### Finding the right biaxial strain in the (0001) plane for a chosen in-plane stress in Si3SnO8 (P3)

We look for the biaxial strain in the (0001) plane that gives Si3SnO8 (P3) an in-plane stress of -2.067 GPa, within 0.300 GPa. Each run is a rigid-ion Morse calculation in LAMMPS 22 Jul 2025. Runs were possible at a fixed set of settings only. These were -3, -1.5, +1.5 and +3 %.

The first run is at +3 %. It gives 3.594 GPa. The current value is too high. Here the physics helps, since more stretching needs more tensile stress. The next setting is therefore -1.5 %. It gives -2.106 GPa. That is within the tolerance, and the search ends.